## Targeting a specified density in LiAg3Pd2H4 (Amm2) through control of strain along [100] under uniaxial stress

Calculations with PET-MAD-S 1.6, performed in UPET, are used to determine the strain along [100] under uniaxial stress at which the density of LiAg3Pd2H4 (Amm2) equals 8.098 g/cm³ to within 0.005 g/cm³. Within this study, a crystal can be evaluated at -1, 0, +1 and +2 % only.

A first calculation is made at 0 % and returns 8.139 g/cm³.

So far the value is too high. It is known that stretching a crystal usually lowers its density. The search therefore moves to +2 %, and the result is 8.060 g/cm³.

A linear estimate from the last two runs places the target near +1.0 %. The closest setting available is +1 %, which yields 8.096 g/cm³.

With this result inside the tolerance, the search is complete after three runs.